### Tuning the volume per atom of SiTe2 (CdI2 type) by strain along [11-20] under uniaxial stress

To find the strain along [11-20] under uniaxial stress at which the volume per atom of SiTe2 (CdI2 type) comes to 29.39 Å³ within 0.02 Å³, we ran BEEF-vdW calculations in VASP. Only the settings -3, -1.5, 0, +1.5 and +3 % were available for the runs.

A first run was made at +3 % and gave 29.57 Å³.

Because stretching a crystal usually gives it more volume and the last result was too high, the next setting followed directly: +1.5 %. Its run gave 29.47 Å³.

A linear estimate from the last two runs gave about +0.3 %. At 0 %, the nearest available setting, the result was 29.38 Å³.

The value was within the tolerance, so we stopped after three runs.